We are looking among 8 films with (100) faces that contain sulfur for one with an electron affinity of 4.5 eV, to within 0.1 eV. Each candidate is calculated separately with HSEsol in VASP. Keep in mind that the geometries were taken from a PBEsol relaxation done beforehand. Earlier calculations give the band gap for each candidate, as listed below.

```
candidate         crystal structure                    film  band gap (eV)
LiCuS2(100)                    Pnnm                  11.7 Å           1.11
GaInS2(100)                  Pmn2_1                   7.6 Å           1.76
Zn3Hg3Se4S2(100)                  –  11 Å, S at the surface           1.77
Pb2SeS(100)                  Pmn2_1                   8.6 Å           1.54
BaZnSO(100)                    Cmcm                   9.8 Å           3.21
SnPb2S3(100)                   Immm                   8.3 Å           1.50
Mg2Si2SO5(100)                    –  12 Å, S at the surface           3.68
AlPS4(100)                      I-4                   5.5 Å           4.03
```

For films with (100) faces that contain sulfur, earlier results show an electron affinity that is mostly smaller where the band gap is larger. We let this guide which candidate to try. We start with Mg2Si2SO5(100), which gives 3.0 eV. Below target, so we go to Zn3Hg3Se4S2(100), whose band gap is smaller at 1.77 eV. Result: 4.5 eV. That meets the target of 4.5 eV within the tolerance, and the search stops here.